This page records a search for the biaxial strain in the (001) plane that brings the in-plane stress of Ta2WC3 (C2/m) to 2.49 GPa (tolerance 0.50 GPa), using PET-OMAD-S in UPET. Runs are possible at -1, -0.5, +0.5 and +1 % and at no other settings.

I started at +1 %, which gives 4.83 GPa.

The result so far is too high. Since more stretching needs more tensile stress, I moved to +0.5 %, which gives 2.44 GPa.

This meets the target of 2.49 GPa within the tolerance, and I stopped after two runs.

For exactly 2.49 GPa, interpolation between the runs gives about +0.510 %.